The question addressed is which of 11 crystals of space group P4/mmm that contain carbon reaches an elastic constant C44 of 86.09 GPa, within 3.00 GPa. The elastic constant C44 is obtained candidate by candidate from PBEsol calculations in VASP 6.6.1.

The candidates and their formation energy, as known from earlier calculations, are given in the table below.

| candidate | formation energy (eV/atom) |
|---|---|
| NbWC2 | -0.234 |
| TiAlC2 | -0.104 |
| TiMoCN | -0.776 |
| HfNbC2 | -0.841 |
| NbCrC2 | -0.157 |
| ZrHfC2 | -0.980 |
| Zr2CN | -1.496 |
| NbMoC2 | -0.280 |
| HfTa3C4 | -0.771 |
| Ta3NbC4 | -0.666 |
| ZrSiCN | -0.465 |

Since earlier results for crystals of space group P4/mmm that contain carbon show a lower elastic constant C44 mostly where the formation energy is higher, the candidates are chosen with this in view.

1. The search begins with TiMoCN, which gives 158.38 GPa.
2. This is too high, so a crystal with a higher formation energy is taken next. The choice is TiAlC2, with a formation energy of -0.104 eV/atom, and it gives 85.69 GPa.

This result matches the target within the tolerance, so the crystal is the one being looked for. The search required two runs.